# Target transverse speed of sound: a search over crystals of space group P-6m2

We search 12 crystals of space group P-6m2 for a transverse speed of sound of 3.672 km/s, within 0.090 km/s. Each candidate is calculated in turn with MACE-MPA-0 in MACE 0.3.16.

Earlier calculations give the volume per atom for each candidate. These values are listed below.

| candidate | volume per atom (Å³) |
|---|---|
| TiTaSi2 | 15.46 |
| Zn3Au | 15.86 |
| ScAlIn2O6 | 12.27 |
| InAgSb2 | 27.24 |
| CaCdAsBr | 31.17 |
| Ni3Cu3Sn2 | 13.64 |
| CoRu2Mo | 13.57 |
| Lu3YZr4Hf8 | 24.23 |
| Al9Ni | 15.69 |
| La2FeBiO6 | 16.44 |
| ZrVN2 | 10.36 |
| VRuN2 | 9.20 |

Earlier data on crystals of space group P-6m2 show a trend. A larger volume per atom mostly comes with a lower transverse speed of sound.

1. La2FeBiO6 is calculated first. The transverse speed of sound is 2.479 km/s.
2. The result falls short of the target. We move to VRuN2, with a smaller volume per atom of 9.20 Å³, and get 3.689 km/s.

This crystal is the one that was looked for.